# Finding the biaxial strain in the (001) plane that gives ZnCdPb6Se8 (P2/m) a specified band gap

For ZnCdPb6Se8 (P2/m), the biaxial strain in the (001) plane is sought at which the band gap equals 0.47 eV within a tolerance of 0.02 eV. The calculations are done with PBE in VASP 6.6.1. The settings for which runs can be made are limited to -1.5, 0, +1.5 and +3 %. Values between or beyond these cannot be calculated.

Starting at −1.5 %, the calculation gives 0.27 eV.

The first run, at the extreme setting, gave a value that was too low, which leaves only one direction open. The run at 0 % comes next and yields 0.48 eV.

The target is thus met within the tolerance, and the search concludes after two runs.

If interpolated between the runs, the setting for exactly 0.47 eV is about −0.07 %.